Among 10 crystals of space group Cm, we seek one whose volume per atom is 27.4 Å³, to within 0.5 Å³. Each candidate is calculated in turn with PET-MAD-S 1.6, using UPET 0.3.1.

We have at our disposal the mean atomic mass of each candidate, listed in the table below.

\begin{tabular}{lr}
\hline
candidate & mean atomic mass (u) \\
\hline
Al3GaIn2Sb6 & 92.57 \\
AlGaInSb3 & 96.13 \\
In8AsP7 & 75.64 \\
RbKY2Cd2As4 & 82.69 \\
Ga5BP6 & 45.44 \\
In5As2P3 & 81.69 \\
Ta3Nb3AsP5 & 87.61 \\
In4Sb3N & 104.82 \\
AlInBAs3 & 62.90 \\
Mg4Se3S & 45.77 \\
\hline
\end{tabular}

For crystals of space group Cm, earlier results indicate that the volume per atom is mostly larger where the mean atomic mass is higher. The choice of candidate is guided accordingly.

Starting with In4Sb3N, we obtain 29.0 Å³. As the result is too high, we proceed to AlGaInSb3, whose mean atomic mass of 96.13 u is lower. The calculation gives 31.0 Å³. The result for AlGaInSb3 has moved away from the target, contrary to the rule of thumb. Evidently the mean atomic mass is not all that determines the outcome. The search continues. Since the value is too high, the next candidate should have a lower mean atomic mass. We choose In5As2P3 (81.69 u), which gives 26.8 Å³. A linear estimate from the last two results places the target near a mean atomic mass of 83.75 u. The closest remaining candidate is RbKY2Cd2As4, with 82.69 u. It yields 27.2 Å³. This meets the requirement, and the search is complete after four runs.